Here we search for the biaxial strain in the (100) plane at which the density of Na2CuF4 (P2_1/c) equals 3.666 g/cm³ to within 0.006 g/cm³, using PBEsol in VASP. Calculations are only available at the following settings: -1.5, -0.75, 0, +0.75 and +1.5 %.

At 0 %, the first run gives 3.600 g/cm³.

With the value too low at this point, the physics helps: stretching a crystal usually lowers its density. Following that, the next setting is -1.5 %, which gave 3.664 g/cm³. This meets the target of 3.666 g/cm³ within the tolerance, so no further runs are needed.